I looked for a crystal with an effective electron mass of 0.47 mₑ, within 0.02 mₑ, among 13 crystals of 5 elements, working through them one at a time with PBE+D3(BJ) in CP2K. The geometries come from an earlier relaxation with PBE, not from these calculations. From earlier calculations, the band gap of each candidate is already known, as the table below shows.

| candidate | structure | band gap (eV) |
|---|---|---|
| Li4AlGa2InO8 | C2 | 2.81 |
| Zn2Ga2CdGeO8 | Cm | 0.63 |
| BaSr2MgGe2O8 | P-3m1 | 3.66 |
| Al4Si2GeSnO14 | Cm | 2.93 |
| Li2Al2SiGe3O12 | P1 | 3.56 |
| Mg2ZnCd4HgTe8 | Imm2 | 0.59 |
| LiAlSiGeO6 | C2 | 4.00 |
| Ba4Zn2Bi2AsP | Cm | 0.35 |
| ZnGa2Cd2GeO8 | Cm | 0.56 |
| Al3GaInAs3P2 | Cm | 1.31 |
| Mg2Zn3CdSe5S | P3m1 | 1.04 |
| Li2Al2Si3GeO12 | P1 | 4.49 |
| Mg2ZnCd3Se5S | P3m1 | 0.86 |

Since earlier results for crystals of 5 elements show that a larger band gap mostly comes with a larger effective electron mass, I let this guide the choice. For BaSr2MgGe2O8, the first one I calculated, the result was 0.38 mₑ. Since the result was below the target, I moved to Li2Al2Si3GeO12, with a larger band gap of 4.49 eV, and got 0.52 mₑ. The last two results, joined by a straight line, point to a band gap of about 4.19 eV. Among the remaining crystals LiAlSiGeO6 is closest, with 4.00 eV, and it gave 0.47 mₑ. This is therefore the crystal the search was meant to find, reached after three runs.